# Target density of states near the Fermi level search across films that contain niobium

Goal: find which of 10 films that contain niobium has a density of states near the Fermi level of 0.56 states/eV per atom, within 0.03 states/eV per atom. We calculate the density of states near the Fermi level one candidate at a time with PBE in VASP.

Below, the table gives each candidate with its mean nearest-neighbour distance from earlier calculations.

```
candidate	crystal structure	film	mean nearest-neighbour distance (Å)
Nb2InN3(11-20)	–	9 Å, In at the surface	2.144
Ta3Nb2N5(10-10)	–	8 Å, Nb at the surface	2.092
TiNbSi2(100)	Immm	3.6 Å	2.541
ZrNbZn2(010)	Amm2	7.9 Å	2.641
ZrNbN2(11-20)	P-6m2	7.7 Å	2.129
NbWO4(100)	–	11 Å, O at the surface	1.974
Nb2CoW2Mo(010)	–	9 Å, Co at the surface	2.651
Nb2CN(11-20)	P3m1	6.6 Å	1.990
NbN(11-20)	WC type	14.8 Å	2.189
NbCrP(001)	Pnma	3.7 Å	2.404
```

Within films that contain niobium, earlier results show that a larger mean nearest-neighbour distance mostly means a higher density of states near the Fermi level. The search relies on this rule for these crystals only. First candidate: ZrNbN2(11-20). Its density of states near the Fermi level comes out at 0.66 states/eV per atom. The result lies above the target. Next is Nb2CN(11-20), whose mean nearest-neighbour distance is smaller (1.990 Å), and it yields 0.55 states/eV per atom. The result meets the target of 0.56 states/eV per atom, so this crystal is the answer.